Finding the biaxial strain in the (0001) plane at which SiGe5N8 (R-3m) reaches a target mean nearest-neighbour distance

The biaxial strain in the (0001) plane is sought at which the mean nearest-neighbour distance of SiGe5N8 (R-3m) reaches 1.914 Å, within 0.001 Å. This is answered by calculations with PET-OMat-S in UPET. Available settings: -2.4, -1.6, -0.8 and 0 %. No other settings can be run.

A first run at 0 % gives 1.924 Å. The present value is too high. The side to search is set by a known relation: stretching a crystal usually moves its atoms apart. Accordingly -1.6 % is used. It yields 1.906 Å. The last two runs are joined by a straight line. It meets the target at about -0.89 %. At -0.8 %, the nearest setting, 1.915 Å is found. The tolerance is met, so no further runs are needed.